This search covers 15 crystals of three elements. The target is a volume per atom of 31.22 Å³, with a tolerance of 0.90 Å³, and I calculate the candidates singly with PBE+D3 in Quantum ESPRESSO. The candidates are listed below with their known values of mean atomic mass.

\begin{tabular}{lrr}
\hline
candidate & structure & mean atomic mass (u) \\
\hline
MgZnO2 & R-3m & 30.42 \\
ZnCdO2 & P4/mmm & 52.45 \\
Zn2SbI & P3m1 & 94.86 \\
CaCd2P2 & P-3m1 & 65.37 \\
AlInP2 & R3m & 50.94 \\
Cd2TeSe & R3m & 107.85 \\
BC2N & Pmm2 & 12.21 \\
Zn2TeSe & R3m & 84.33 \\
AlB3P4 & Pmm2 & 22.91 \\
Mg2SnO4 & spinel & 33.05 \\
CdSnO2 & P4mm & 65.78 \\
CaCd2Sb2 & P-3m1 & 101.68 \\
MgSnO2 & P4mm & 43.75 \\
GaAlSb2 & P-4m2 & 85.06 \\
MgZnO2 & P3m1 & 30.42 \\
\hline
\end{tabular}

Among crystals of three elements, earlier results show that a higher mean atomic mass mostly goes with a larger volume per atom. I let this guide which candidate to try.

The first calculation, for GaAlSb2, gives 29.48 Å³.

The value is below the target. I therefore chose Zn2SbI, with its higher mean atomic mass of 94.86 u, and got 31.36 Å³.

With this result, I have found the crystal I was looking for, after two runs.